Finding the biaxial strain in the (010) plane that sets the mean nearest-neighbour distance of Bi2O3 (P2_1/c)

The task is to find the biaxial strain in the (010) plane at which Bi2O3 (P2_1/c) has a mean nearest-neighbour distance of 2.168 Å, within 0.001 Å. Each trial is a PBEsol calculation in VASP 6.6.1. We are restricted to the settings -3, -1.5, 0, +1.5 and +3 %, since runs are possible at these and at no others.

At 0 % the calculation gives 2.174 Å.

Since the result is too high and its trend is not yet known, a second calculation is carried out at -3 %, giving 2.179 Å.

The straight line through the last pair of points crosses the target at about +3.6 %, so the next run is at +3 %, the nearest setting. It yields 2.168 Å.

The value is now close enough to 2.168 Å, and no further runs are needed.